This search goes through 16 crystals of four elements to find a volume per atom of 39.39 Å³, within 1.00 Å³. One candidate is calculated at a time, using PBEsol in VASP 6.6.1. For each candidate, the mean atomic mass is already available:

```
candidate,mean atomic mass (u)
BaZrPb2Se7 (Imma),108.70
Ga5InSb5P (Pmm2),91.93
Y4Sb2AsP (P2/m),88.13
CsRb3Pb4Br12 (Im-3m),108.85
Ni3Mo3SiGe2 (P-6),70.81
Al3GaIn2As6 (Cm),69.15
ZrCo6Si2Sn4 (P-6m2),75.06
Cr2CdSiO6 (P-3m1),34.05
CsRbPtI6 (F-43m),130.54
Mn4Cu4As3P (Amm2),60.81
Sc6TlSnB2 (Fm-3m),61.44
ScAlBi2O6 (P-6m2),58.59
NiPdSiGe (P2_1/m),66.46
Al2GaAu3S6 (Cm),75.58
Zr2SnPbO6 (P4/mmm),60.44
Cs2SiCl2F4 (I4/mmm),48.98
```

The search relies on a trend seen in earlier results for crystals of four elements. Those with a higher mean atomic mass mostly have a larger volume per atom.

For a start, BaZrPb2Se7 is taken. Its volume per atom is 30.36 Å³.

The result is below the target. A crystal with a higher mean atomic mass is next, CsRbPtI6 at 130.54 u, and it gives 39.17 Å³.

That settles it: this is the crystal that was looked for.